A target lattice thermal conductivity at 300 K among crystals that contain antimony

Using PBEsol in the unnamed code, I calculate the lattice thermal conductivity at 300 K of one candidate at a time until one of 11 crystals that contain antimony reaches 10.05 W/(m K), within 0.50 W/(m K).

Earlier calculations give the transverse speed of sound of each candidate, listed in the table below.

| candidate | structure | transverse speed of sound (km/s) |
|---|---|---|
| Al3Ga2InSb6 | P3m1 | 2.320 |
| Al2In2SbAs3 | Amm2 | 2.449 |
| GaIn4Sb2P3 | Imm2 | 2.304 |
| Al5Sb3P2 | R3m | 3.024 |
| Al2Ga2SbAs3 | Amm2 | 2.806 |
| In4SbAsP2 | I-42m | 2.248 |
| In3SbAsP | P3m1 | 2.126 |
| Ga4In3Sb7 | R3m | 2.076 |
| AlGa2InSb4 | Amm2 | 2.245 |
| AlGa2In2Sb5 | R3m | 2.131 |
| Al2Ga2SbP3 | Amm2 | 3.323 |

I choose the next candidate using a trend from earlier results: in crystals that contain antimony, a higher transverse speed of sound mostly comes with a higher lattice thermal conductivity at 300 K. First I calculate AlGa2InSb4, which gives 12.91 W/(m K). To bring the value down, I go to a crystal with a lower transverse speed of sound: Ga4In3Sb7 (2.076 km/s). It gives 8.91 W/(m K). A straight line through the last two results puts the target at a transverse speed of sound of about 2.124 km/s. Of the crystals left, In3SbAsP comes nearest, with 2.126 km/s, and it gives 9.71 W/(m K). This candidate is the one I wanted, found after three runs.